Target: an ionisation energy of 4.24 eV, with a tolerance of 0.20 eV, from a pool of 11 sheets that contain oxygen. We calculate candidates one by one with rev-vdW-DF2 in VASP.

We already have the mean nearest-neighbour distance for all candidates from earlier calculations. Here they are.

| candidate | form | mean nearest-neighbour distance (Å) |
|---|---|---|
| SnPb2O3 | 2 layers | 2.26 |
| GeO | 2 layers | 2.08 |
| MoSnO5 | single layer | 1.88 |
| AlClO | 2 layers | 2.02 |
| MgSn2O3 | 2 layers | 2.11 |
| SnSO4 | 2 layers | 1.61 |
| Sn2PbO3 | 2 layers | 2.22 |
| CrWO6 | single layer | 1.72 |
| WCl2O2 | 2 layers | 2.00 |
| SnPbCl2O2 | 2 layers | 2.22 |
| GeSnO2 | single layer | 2.01 |

The choice follows a trend seen for sheets that contain oxygen. Earlier results show that a larger mean nearest-neighbour distance mostly comes with a lower ionisation energy. For MoSnO5, the first candidate, the ionisation energy is 8.46 eV. Too high, which points to a larger mean nearest-neighbour distance. SnPb2O3, at 2.26 Å, gives 4.21 eV. So this crystal is the one we were looking for.